Problem: 12 crystals of space group P3m1 that contain selenium are candidates for a volume per atom of 26.65 Å³, within 0.30 Å³. We calculate them one by one with CHGNet 0.3.0 in the chgnet package.

The table below lists the mean atomic mass of each candidate, known in advance.

```
candidate,mean atomic mass (u)
MgZnSeS,50.2
Cd2SeS,84.0
Zn2BeTeSe2,70.9
MgPbTeSe,109.5
ZnCdSeS,72.2
ZnCdSe2,83.9
MgZn5Te3Se3,80.9
Zn2SeS,60.4
Ca2Zn2SeS3,48.3
Cd4HgSe5,104.5
Mg2SeS,39.9
MgCdSeS,61.9
```

Earlier results for crystals of space group P3m1 that contain selenium show mean atomic mass and volume per atom mostly rising together: a higher mean atomic mass, a larger volume per atom. The next candidate is chosen accordingly.

Candidate 1 is Zn2SeS, which gives 21.90 Å³.

To bring the value up, we choose a higher mean atomic mass. ZnCdSe2 has 83.9 u and gives 26.59 Å³.

This crystal meets the tolerance and ends the search.